The question is which of 12 films with (110) faces has a density of states near the Fermi level of 0.93 states/eV per atom, within 0.02 states/eV per atom. The density of states near the Fermi level is calculated with r2SCAN in the unnamed plane-wave code, one candidate at a time.

The mean nearest-neighbour distance of each candidate, known from earlier calculations, is listed below.

| candidate | crystal structure | film | mean nearest-neighbour distance (Å) |
|---|---|---|---|
| Mo(110) | bcc | 6.6 Å | 2.661 |
| ThS(110) | rock salt | 10.0 Å | 2.830 |
| FeCo(110) | CsCl type | 10.0 Å | 2.424 |
| Ti4Al5Ag(110) | P4/mmm | 6.0 Å | 2.770 |
| NiCuAgSn(110) | F-43m | 8.9 Å | 2.598 |
| Fe3Co5Ag2(110) | – | 10 Å, Ag at the surface | 2.431 |
| ZrTi2N2O(110) | I4mm | 10.9 Å | 2.103 |
| TaNbRu2(110) | P4/mmm | 8.7 Å | 2.637 |
| Li(110) | bcc | 12.1 Å | 2.946 |
| TiCu(110) | P4/nmm | 8.8 Å | 2.530 |
| TiVSi2Ge2(110) | F222 | 6.2 Å | 2.431 |
| TiAlRu2(110) | P4/mmm | 6.4 Å | 2.561 |

Since earlier results for films with (110) faces mostly pair a larger mean nearest-neighbour distance with a higher density of states near the Fermi level, the search is steered accordingly.

For TaNbRu2(110), the first candidate, the density of states near the Fermi level comes out as 0.88 states/eV per atom.

The result is too low, which points to a larger mean nearest-neighbour distance. The next candidate is therefore Mo(110), with a mean nearest-neighbour distance of 2.661 Å, and it gives 0.92 states/eV per atom.

The result meets the target of 0.93 states/eV per atom within the tolerance, so this is the crystal sought.